Calculations with PBE in GPAW 26.7.0 were used to locate the biaxial strain in the (001) plane at which the volume per atom of BaTiO3 (Amm2) came to 13.69 Å³, within 0.05 Å³. Only the settings -2.4, -1.2, 0, +1.2 and +2.4 % were available for the calculations.

The starting point was 0 %, with a result of 13.47 Å³. The next step followed from the fact that stretching a crystal usually gives it more volume. Given that the value so far was too low, +2.4 % was evaluated and produced 13.99 Å³. A linear estimate based on the last two runs gave about +1.0 %, and the next calculation was made at the nearest setting, +1.2 %. It gave 13.72 Å³. The target of 13.69 Å³ was thus met within the tolerance, and no further runs were made.